Searching boron-doped crystals that contain carbon for a wanted substitution energy

Question for this entry: which of the 11 boron-doped crystals that contain carbon reaches a substitution energy of 0.285 eV (within 0.050 eV)? Each candidate gets its own r2SCAN calculation in the unnamed plane-wave code. Earlier calculations give the following changes in volume per atom for the candidates:

| candidate | crystal structure | defect | change in volume (%) |
|---|---|---|---|
| Ta4NbC4 | I4/m | B-doped, cell of 36 atoms | 0.570 |
| YC2 | I4/mmm | B-doped, cell of 24 atoms | 1.100 |
| HfNbAlC | P-3m1 | B-doped, cell of 32 atoms | 1.000 |
| Ti8C5 | R-3m | B-doped, cell of 26 atoms | 1.277 |
| V2AlC | P6_3/mmc | B-doped, cell of 32 atoms | 0.584 |
| ZrTi2C3 | P-3m1 | B-doped, cell of 24 atoms | 0.918 |
| HfTa2Nb2C5 | R3m | B-doped, cell of 30 atoms | 0.542 |
| Si4Ge3Sn4C5 | Pm | B-doped, cell of 32 atoms | 0.488 |
| Hf2Ta3NbC6 | Pm | B-doped, cell of 24 atoms | 0.755 |
| Ti7WC4 | R3m | B-doped, cell of 24 atoms | 1.337 |
| GeSn2C | Cm | B-doped, cell of 36 atoms | -3.814 |

Among boron-doped crystals that contain carbon, a larger change in volume per atom has mostly gone with a higher substitution energy in earlier results, so I let that guide the choice.

For B-doped Ti7WC4, the first candidate, the result is 1.371 eV. The result is above the target, so I picked B-doped HfTa2Nb2C5, with a smaller change in volume per atom of 0.542 %. Result: 0.085 eV. The linear estimate from the last two results is a change in volume per atom of about 0.666 %. The closest remaining candidate is B-doped V2AlC, at 0.584 %, which gives 0.816 eV. Too high. I moved to B-doped Ta4NbC4, whose change in volume per atom is smaller (0.570 %), and got 0.278 eV. This is within tolerance, so the search ends here after four runs.